**Determination of the pressure at which RbAgI2 (P-3m1) attains a target minimum optical phonon frequency**

It was to be determined at which pressure the minimum optical phonon frequency of RbAgI2 (P-3m1) comes to 57.23 cm⁻¹ within 0.80 cm⁻¹. Calculations were performed with SIESTA at the WC level. No runs can be carried out except at 0, 1, 2, 3 and 4 GPa.

Initially, 2 GPa was used, and 65.14 cm⁻¹ was obtained.

The first value lies above the target. To establish which way to proceed, a second run was carried out at 4 GPa. The result was 72.91 cm⁻¹.

A straight line through the last two runs reaches the target at about 0.0 GPa. The nearest available setting, 0 GPa, was used next and gave 56.73 cm⁻¹.

This lies within the tolerance, and the search is ended.